Minimum direct gap across films that contain carbon and the search for a target value

Using PBEsol in the unnamed code, the minimum direct gap of 17 films that contain carbon is calculated one at a time until one comes to 2.96 eV, within 0.20 eV.

We already have the mean nearest-neighbour distance of each candidate from earlier calculations. I have listed them here:

```
candidate          crystal structure    film  mean nearest-neighbour distance (Å)
HfSiC2(11-20)                    R3m   6.6 Å                                 1.91
Mg2C(110)               antifluorite   7.7 Å                                 2.27
KCSN(010)                       Pbcm  16.4 Å                                 1.72
Si4Ge3SnC2(010)                   Cm   3.6 Å                                 1.99
YCN(010)                        C2/m   7.4 Å                                 1.63
MgCN2(11-20)                P6_3/mmc   4.9 Å                                 1.44
TaSi3C4(11-20)                  P3m1   6.3 Å                                 1.85
Al2TeC(11-20)                    R3m  12.7 Å                                 2.11
CdCN2(11-20)                    R-3m   5.3 Å                                 1.47
ZrSiC2(11-20)                   P3m1   6.6 Å                                 1.94
Si3Ge2SnC2(11-20)               P3m1   7.2 Å                                 2.08
In2CS(11-20)                    P3m1   5.7 Å                                 2.24
GeSnPb3C3(11-20)                P3m1   3.9 Å                                 2.20
GeSn3C2(11-20)                  P3m1   3.7 Å                                 2.17
Si6GeC(11-20)                    R3m   3.7 Å                                 2.11
CsCN(010)                       Amm2  17.2 Å                                 1.86
SiGe6C(11-20)                   P3m1   3.8 Å                                 2.19
```

The choice was guided by earlier results for films that contain carbon, where those with a larger mean nearest-neighbour distance mostly had a smaller minimum direct gap.

I started with Si4Ge3SnC2(010), which gave 0.87 eV. The result lies below the target. The next candidate was YCN(010), with a smaller mean nearest-neighbour distance of 1.63 Å, and it gave 0.32 eV. Here the rule of thumb failed: YCN(010) moved the result away from the target. Other things besides the mean nearest-neighbour distance play a part, and the search went on. Since the result is below the target, I moved to a smaller mean nearest-neighbour distance and took MgCN2(11-20) (1.44 Å), which gave 2.85 eV. That matches the target of 2.96 eV within the tolerance, so this is the crystal I was looking for. It took three runs to find it.